### Exercise: adjusting the thickness of a film with (110) faces to set the ionisation energy of GaP (zinc blende)

For GaP (zinc blende), which thickness of a film with (110) faces gives an ionisation energy of 5.762 eV, to within 0.010 eV? Calculations with HSE06@PBE, run in GPAW, will tell us. Each crystal structure was first relaxed with PBEsol, and the calculations were then performed on the relaxed structures. Calculations are possible at 3.8, 5.8, 7.7 and 9.6 Å, but not at any setting in between.

A first run at 7.7 Å yields 5.804 eV. The value is too high. A second run, at 9.6 Å, is needed to see which direction helps, and it gives 5.759 eV. This result is close enough to the target, so no further runs are needed.